One candidate at a time, PET-MAD-S 1.6 calculations in UPET 0.3.1 give the surface energy of 14 films with (11-20) faces until one reaches 2.27 J/m², within 0.10 J/m².

For each candidate, earlier calculations have already given the mean nearest-neighbour distance:

| candidate | crystal structure | film | mean nearest-neighbour distance (Å) |
|---|---|---|---|
| MoP(11-20) | P6_3/mmc | 8.0 Å | 2.3877 |
| Ca2N(11-20) | R-3m | 3.6 Å | 2.1876 |
| TaGe2(11-20) | P6_222 | 6.6 Å | 2.6172 |
| GeSnTeSe(11-20) | R3m | 8.5 Å | 2.7149 |
| B2SbAs(11-20) | R3m | 5.3 Å | 2.0228 |
| Al2SbP(11-20) | R3m | 16.6 Å | 2.4396 |
| HfAlN2F(11-20) | P-6m2 | 10.0 Å | 1.8463 |
| AlGa2In2As5(11-20) | R3m | 4.2 Å | 2.4605 |
| Al3Ga2As5(11-20) | R3m | 4.1 Å | 2.3939 |
| TiW2CN2(11-20) | P-6m2 | 7.2 Å | 2.0858 |
| Sn2SeS(11-20) | R-3m | 4.1 Å | 2.6559 |
| ZrHfC2(11-20) | R-3m | 8.2 Å | 2.2512 |
| Pb3SeS2(11-20) | P-3m1 | 6.3 Å | 2.7626 |
| AlInBi2(11-20) | R-3m | 6.4 Å | 2.9085 |

In earlier results on films with (11-20) faces, mean nearest-neighbour distances and surface energies mostly move in opposite directions: a larger mean nearest-neighbour distance, a lower surface energy. That guides the choice.

First up: ZrHfC2(11-20). Result: 3.66 J/m². The last result is above the target, so the search moves to a larger mean nearest-neighbour distance. TaGe2(11-20), with 2.6172 Å, gives 1.57 J/m². A straight line through the last two results puts the target at a mean nearest-neighbour distance of about 2.4946 Å. Closest among those left is AlGa2In2As5(11-20) (2.4605 Å), which gives 0.52 J/m². The rule of thumb fails for AlGa2In2As5(11-20), whose result drifted from the target. More than mean nearest-neighbour distance is at work. To bring the value up, the next candidate has a smaller mean nearest-neighbour distance: MoP(11-20) (2.3877 Å). It returns 2.33 J/m². At 2.33 J/m², MoP(11-20) is close enough to 2.27 J/m². This took four runs in all.